## Screening crystals that contain aluminium for a target minimum direct gap

Goal: a minimum direct gap of 0.48 eV, within 0.06 eV, among 11 crystals that contain aluminium. Candidates are run singly with WC in GPAW. Before the calculations, each structure was relaxed with PBEsol.

Known mean atomic mass for all candidates is listed below.

| candidate | structure | mean atomic mass (u) |
|---|---|---|
| Al3InN4 | Pm-3m | 31 |
| YAl2GaN4 | C2/m | 34 |
| AlGaCu2S4 | I-4 | 44 |
| YAl2InN4 | C2/m | 39 |
| AlGa2InAs4 | I-42m | 73 |
| AlGa3As2P2 | P3m1 | 56 |
| Al4GaSb5 | Imm2 | 79 |
| Al2InSb2As | Cm | 81 |
| Sc2AlN3 | Immm | 26 |
| AlGaIn2O6 | P-6m2 | 42 |
| AlGa2In3N6 | Amm2 | 50 |

The choice is guided by earlier results for crystals that contain aluminium: where the mean atomic mass is higher, the minimum direct gap is mostly smaller.

1. The search starts with Al4GaSb5: minimum direct gap is 1.04 eV.
2. The value is too high. Al2InSb2As, whose mean atomic mass is higher at 81 u, gives 0.53 eV.

Al2InSb2As gives 0.53 eV, which meets 0.48 eV. Total: two runs.